**Mean nearest-neighbour distance of Ba2CaTi3O9 (P4/mmm) as a function of biaxial strain in the (001) plane**

Goal: find the biaxial strain in the (001) plane at which Ba2CaTi3O9 (P4/mmm) has a mean nearest-neighbour distance of 2.152 Å, within 0.001 Å. We use SevenNet-0 calculations in SevenNet 0.13.0. Values are available at 0, +0.5, +1 and +1.5 %. Other settings have no entries.

The first run, at 0 %, gives 2.139 Å. Because stretching a crystal usually moves its atoms apart, a value that is too low calls for a move to +0.5 %. The run with +0.5 % gives 2.144 Å. A straight line through the last two runs reaches the target at about +1.30 %. The nearest available setting is +1.5 %. It gives 2.152 Å. The target is met within the tolerance. The search ends after three runs.